## Identifying, among point defects in crystals that contain magnesium, a crystal with the required substitution energy

Calculations with the unnamed code, using r2SCAN, are performed candidate by candidate in order to find which of 8 point defects in crystals that contain magnesium has a substitution energy of 7.907 eV, within 0.200 eV. The table below lists the change in volume per atom of each candidate, taken from calculations carried out previously.

```
candidate    crystal structure                      defect  change in volume (%)
MgGeAs2                  I-42d  Ni-doped, cell of 32 atoms                  -1.4
MgZn4CdO6                   Cm  Ga-doped, cell of 24 atoms                   0.8
MgSiO3                    C2/c  Bi-doped, cell of 40 atoms                   5.0
Mg2InAgTe4               I-42m  Cd-doped, cell of 40 atoms                  -0.2
Ca3LiMgB3N6               R-3m   C-doped, cell of 28 atoms                   1.4
Mg2TiGeO6                   R3  Ga-doped, cell of 40 atoms                   0.7
Mg2ZnO3                   P2/m  Au-doped, cell of 48 atoms                   2.0
MgVO2                     C2/m   Y-doped, cell of 32 atoms                   3.2
```

In earlier results for point defects in crystals that contain magnesium, the changes in volume per atom and substitution energies have mostly risen together, a larger change in volume per atom usually meaning a higher substitution energy. The selection follows this pattern.

For Y-doped MgVO2, the first crystal calculated, the substitution energy is 1.509 eV.

The next candidate, Bi-doped MgSiO3, has a larger change in volume per atom, namely 5.0 %, since the last result was too low. Its value is 8.010 eV.

The target of 7.907 eV is matched to within the tolerance, and the search among the crystals stops here.